At which biaxial strain in the (0001) plane does the density of Si2Ge3Sn (P3m1) reach 4.562 g/cm³, within 0.010 g/cm³? Calculations with PET-OMAD-S in UPET 0.3.1 answer this. The available settings are 0, +1, +2 and +3 %, and no others.

We begin at 0 % and get 4.625 g/cm³. So far the value is too high. Since stretching a crystal usually lowers its density, we move to +2 %. The result is 4.497 g/cm³. A linear estimate from the last two runs gives about +1.0 %. The closest setting we can use is +1 %. The result is 4.559 g/cm³. The search ends here. At +1 %, the value is 4.559 g/cm³, within the tolerance.